Let's find which of 12 crystals of space group I-4m2 reaches a minimum direct gap of 3.524 eV, within 0.100 eV. The minimum direct gap of each candidate comes from HSE06 in VASP 6.6.1, one at a time. We took the structures as relaxed with r2SCAN and then ran the calculations on them.

The mean atomic mass of every candidate is known in advance, so here it is.

```
candidate   mean atomic mass (u)
MgZn4O5                    36.58
Al2InSb3                   89.01
NbInO4                     45.29
AlIn4As5                   86.09
Al2GaSb3                   81.49
Al2GaP3                    36.10
NbGaO4                     37.77
Zn2CdSeS2                  64.38
Si4Ge                      36.99
Al2GaBiAs2                 80.42
Al2GaAs3                   58.08
In2BP3                     55.56
```

We can lean on what is known for crystals of space group I-4m2. There, those with a higher mean atomic mass have mostly shown a smaller minimum direct gap, and this guides the choice.

We start with Al2GaSb3, and its minimum direct gap comes out at 1.379 eV. Too low. We go to a lower mean atomic mass and take NbGaO4, whose mean atomic mass is 37.77 u. That gives 3.471 eV. That meets the target of 3.524 eV within the tolerance, so this crystal is the answer. The search took two runs.